### Tuning the volume per atom of PbBi4Te7 (P-3m1) by changing the biaxial strain in the (0001) plane

Our goal was a volume per atom of 32.97 Å³, within 0.05 Å³, for PbBi4Te7 (P-3m1). The question was which biaxial strain in the (0001) plane gave this, and we found out by calculation with PBE+D3(BJ) in GPAW 26.7.0. We restricted ourselves to -1.5, -0.75, 0, +0.75 and +1.5 %, because no calculations could be carried out at any other setting.

We began with a run at 0 %, which gave 33.42 Å³. We were too high at this stage. Since stretching a crystal usually gives it more volume, we moved to -0.75 %, on the side that should correct this. That run gave 33.18 Å³.

Using a linear estimate from the last two runs, we expected the target at about -1.41 %. The run at -1.5 %, the nearest available setting, gave 32.94 Å³. The value lay within the tolerance, and the search was complete after three runs.

The table below lists all the runs described above, in the order in which they were made.

| strain (%) | volume per atom (Å³) |
|---|---|
| 0 | 33.42 |
| -0.75 | 33.18 |
| -1.5 | 32.94 |